At which strain along [001] under uniaxial stress does the minimum direct gap of MgGeP2 (I-42d) reach 1.748 eV, within 0.009 eV? This is answered by calculations with r2SCAN+D3(BJ) in the unnamed plane-wave code. For this question, the available settings are 0, +0.8, +1.6 and +2.4 % only.

A first calculation at 0 % gives 1.690 eV. An extreme setting was used first, and the value it produced is below the target. Because no setting lies further out, the search proceeds inward to +1.6 %, which gives 1.809 eV.

A linear estimate gives about +0.78 %. The next run uses the nearest available setting, +0.8 %, and yields 1.749 eV. The result lies within the tolerance of the target value, and the search stops after three runs.